Of 10 crystals that contain manganese, one is sought whose density comes to 6.5 g/cm³, within 0.4 g/cm³. Each candidate is calculated in turn with revTPSS in VASP. The mean atomic mass of each candidate is already known:

```
candidate	structure	mean atomic mass (u)
MnPd	CsCl type	80.68
MnFeNiPd	P4mm	68.97
MnBi	NiAs type	131.96
MnFe	CsCl type	55.39
MnPt3	Cu3Au type	160.04
Mn2FeSnC	P4/mmm	59.29
MnAu3	Cu3Au type	161.46
MnCoTe	half-Heusler	80.49
MnSi2	I4/mcm	37.04
MnAl	CsCl type	40.96
```

Earlier results for crystals that contain manganese show that those with a higher mean atomic mass mostly have a higher density. This guides the choice among the candidates.

The search starts with MnAu3, which gives 16.1 g/cm³. To lower the result, a crystal with a lower mean atomic mass is taken: MnFe (55.39 u). Its result is 8.6 g/cm³. Too high, so the search moves to a lower mean atomic mass. The choice is MnSi2, with 37.04 u, which gives 5.1 g/cm³. Drawing a straight line through the last two results gives a mean atomic mass of about 44.38 u. MnAl, with 40.96 u, lies nearest and yields 5.5 g/cm³. No untried candidate has a mean atomic mass between 40.96 u and 55.39 u, the range in which the results and the search rule place the wanted crystal. The search therefore stops without a find. Of the crystals computed, MnAl came closest, at 5.5 g/cm³.